Which of 9 crystals that contain arsenic has a band gap of 1.254 eV, within 0.050 eV? To answer this, candidates are calculated one after another using HSE03 in VASP. Structural relaxation was carried out separately, with PBE, before the present calculations were run. The candidates, with their previously known mean atomic masses, are these:

```
candidate,mean atomic mass (u)
In2SbAs (P3m1),106.6
Ga2InSbAs2 (P3m1),87.6
BeSnAs2 (R3m),69.4
Rb6BiAs (P4/mmm),99.6
B2SbAs (P-4m2),54.6
AlAs (zinc blende),51.0
In4SbAs2P (P-42m),95.2
Al2In3As4P (Cm),72.9
GaInAsP (Pmc2_1),72.6
```

Among crystals that contain arsenic, a higher mean atomic mass has mostly gone with a smaller band gap in earlier results. This trend is used to choose which candidate to try.

GaInAsP is taken first, and its band gap is 0.951 eV. The result lies below the target. The next choice, BeSnAs2, has a lower mean atomic mass of 69.4 u and gives 0.480 eV. The rule of thumb fails for BeSnAs2, whose result lies further from the target, so the mean atomic mass cannot be all that matters. The search continues from here. Since the result is below the target, AlAs is chosen next for its lower mean atomic mass of 51.0 u. Its result is 2.003 eV. Drawing a straight line through the two latest results gives a mean atomic mass of about 60.0 u. B2SbAs, with 54.6 u, is the nearest of those remaining and gives 1.286 eV. B2SbAs meets the target with 1.286 eV, after four runs.